At what biaxial strain in the (010) plane does the mean nearest-neighbour distance of AlGa2InSbAs3 (Pmm2) come to 2.4451 Å, within 0.0020 Å? I answered this with GFN1-xTB calculations in tblite. For this part of the report, the only settings that could be modelled were -4.5, -3, -1.5 and 0 %.

The first run, at 0 %, gives 2.4683 Å.

It is known that stretching a crystal usually moves its atoms apart. As the result up to this point was too high, this pointed towards −3 %, which gave 2.4451 Å. The result is within the tolerance of the target, so the search finished after two runs.